Search among crystals of space group Amm2 for a given formation energy

Target: a formation energy of -0.6131 eV/atom within 0.0600 eV/atom. Candidates: 10 crystals of space group Amm2. Calculations: PBE, VASP, one at a time. The mean nearest-neighbour distance of each candidate is known from earlier calculations:

| candidate | mean nearest-neighbour distance (Å) |
|---|---|
| TiGeO3 | 1.8602 |
| Ni2Pd2Pt2Si3 | 2.4115 |
| CsRbCa2Y2Te6 | 3.1455 |
| ZrW3Si8 | 2.5481 |
| Ga4In4TeSe6S | 2.6293 |
| TaCo5IrMo | 2.5271 |
| RbHf2AlS5O | 2.3127 |
| La2CdSi | 2.9921 |
| GaInAs2 | 2.5448 |
| NbInGe2O6 | 1.9350 |

Earlier results for crystals of space group Amm2 show that those with a larger mean nearest-neighbour distance mostly have a higher formation energy. This guides the choice among the candidates. First, ZrW3Si8. Result: -0.1158 eV/atom. Too high. Next candidate, smaller in mean nearest-neighbour distance: RbHf2AlS5O (2.3127 Å), with -1.5071 eV/atom. A straight line through the last two results puts the target at a mean nearest-neighbour distance of about 2.4640 Å. Nearest among those left: Ni2Pd2Pt2Si3 (2.4115 Å), which gives -0.5932 eV/atom. This crystal is the one sought, and the search ends.